Calculations with PET-OMat-S in UPET tell us at which pressure the volume per atom of SrSnS3 (R3m) equals 23.20 Å³ within 0.07 Å³. The available runs use 0, 1, 2 and 3 GPa, and nothing lies in between.

At 0 GPa, the first calculation yields 24.52 Å³. The current result is too high. Since pressure lowers the volume per atom, the next run moves to 1 GPa, which gives 24.03 Å³. A linear estimate gives about 2.7 GPa. Since 3 GPa is the nearest available setting, we run it and get 23.21 Å³. This lies within the tolerance, so the search stops after three runs.